This study seeks the strain along [001] under uniaxial stress that brings the mean nearest-neighbour distance of Mn2Al6Cu3Re (C2/m) to 2.585 Å, within 0.001 Å, by means of PBE calculations with VASP. In the present work, only the settings 0, +1.5, +3 and +4.5 % were accessible to calculation.

A first calculation is made at 0 %, giving 2.576 Å. The value obtained so far is too low. Since stretching a crystal usually moves its atoms apart, the next run used +1.5 %, which gave 2.585 Å. This falls within the tolerance, and the search is accordingly concluded.